This section determines the biaxial strain in the (100) plane for which HgCl (I4/mmm) attains a band gap of 2.24 eV, to within 0.01 eV, using PBEsol+D3(BJ) calculations in GPAW 26.7.0. The crystal structures used here had been relaxed beforehand with r2SCAN+D3(BJ). Only the settings -2, -1, 0, +1 and +2 % are available for the runs.

The first calculation, at -2 %, gives 2.34 eV.

With the first run at an extreme setting and its value too high, all remaining choices lay on one side. Of these, -1 % was taken next. Its result was 2.32 eV.

A linear estimate from the last two points puts the target at roughly +3.0 %. The next run is therefore made at +2 %, the nearest available setting, and gives 2.24 eV.

The value now agrees with the target of 2.24 eV within the tolerance, and the search is complete after three runs.